# Selecting from crystals of space group Pmn2_1 by mean nearest-neighbour distance

One candidate at a time, the mean nearest-neighbour distance of 8 crystals of space group Pmn2_1 is calculated with r2SCAN+D3(BJ) in VASP until one lies within 0.02 Å of 2.74 Å.

Known in advance, the mean atomic mass of the candidates is shown below.

| candidate | mean atomic mass (u) |
|---|---|
| SnO | 67.35 |
| NbBrN | 62.27 |
| NbNCl | 47.45 |
| CdSe4S | 76.73 |
| NbReTe2S2 | 99.74 |
| WTe2 | 146.35 |
| Sb4Se3S3 | 82.01 |
| BiSbS2I2 | 108.11 |

Earlier results for crystals of space group Pmn2_1 show that those with a higher mean atomic mass mostly have a larger mean nearest-neighbour distance, and this guides the choice. The search opens with NbNCl, which gives 2.07 Å. This is too low, so a crystal with a higher mean atomic mass is next: BiSbS2I2, with 108.11 u. It gives 2.75 Å. Thus the crystal being looked for is found after two runs.